At which biaxial strain in the (010) plane does PtSi (Pnma) reach a density of 12.348 g/cm³, within 0.010 g/cm³? This is answered with r2SCAN calculations in VASP. Only the settings -2.25, -1.5, -0.75 and 0 % are available for calculation.

Run 1 is at 0 % and gives 12.275 g/cm³. The search has so far given a value that is too low. We used the fact that stretching a crystal usually lowers its density to choose the next setting. That setting is -0.75 %. The result is 12.352 g/cm³. This result matches the target of 12.348 g/cm³ within the tolerance. The search ends here, after two runs. Interpolating between the runs, the exact target of 12.348 g/cm³ lies at about -0.711 %.